The aim was a minimum direct gap of 2.332 eV for PbSbAsO6 (P-31c), to within 0.040 eV, by adjusting the biaxial strain in the (0001) plane. The calculations used LDA in CP2K. Runs are possible at -2.4, -1.2, 0, +1.2 and +2.4 % and at no other settings.

At 0 %, the calculation gives 2.166 eV. Too low, but with only one run the direction is unknown. A run at -1.2 % gave 2.352 eV. This meets the target within the tolerance. The search is complete after two runs. If one interpolates between the runs, a value of exactly 2.332 eV corresponds to about -1.07 %.